### Finding the biaxial strain in the (001) plane that gives NiPdGe2 (Pmn2_1) a wanted density

At which biaxial strain in the (001) plane does the density of NiPdGe2 (Pmn2_1) reach 9.006 g/cm³, within 0.010 g/cm³? This is answered with PBEsol calculations in VASP. The calculations are limited to -3.6, -2.4, -1.2 and 0 %, and no other settings are possible.

A first calculation at 0 % gives 8.850 g/cm³. The value so far is too low. Since stretching a crystal usually lowers its density, the next setting should lie on the side that corrects this, so the next run uses -1.2 %. It gives 8.935 g/cm³. From the last two results, a straight line meets the target at roughly -2.2 %. The run at -2.4 %, the closest available, gives 9.012 g/cm³. This is within the tolerance, so the search stops here.